# Finding the pressure that gives Rb2S (antifluorite) a chosen band gap

The aim is to find the pressure at which Rb2S (antifluorite) has a band gap of 2.260 eV, within 0.030 eV. The runs use PBEsol in FLEUR MaX-R8.1. Runs can be made at 0, 2, 4 and 6 GPa only.

The first run, at 0 GPa, gives 2.005 eV.
A result that is too low at an extreme setting leaves settings on one side only. The search therefore continued with 4 GPa. This run gave 2.313 eV.
The target lies between the results at 0 GPa and 4 GPa. The next run is at 2 GPa, between the two. It gives 2.183 eV.
No available setting met the tolerance. The target of 2.260 eV lies between the results for 2 GPa and 4 GPa, but neither is close enough. The closer result came from 4 GPa, with 2.313 eV. A straight line between the two results reaches 2.260 eV at about 3.2 GPa.

All runs are given in the following table. They appear in the order in which they were made.

| pressure (GPa) | band gap (eV) |
|---|---|
| 0 | 2.005 |
| 4 | 2.313 |
| 2 | 2.183 |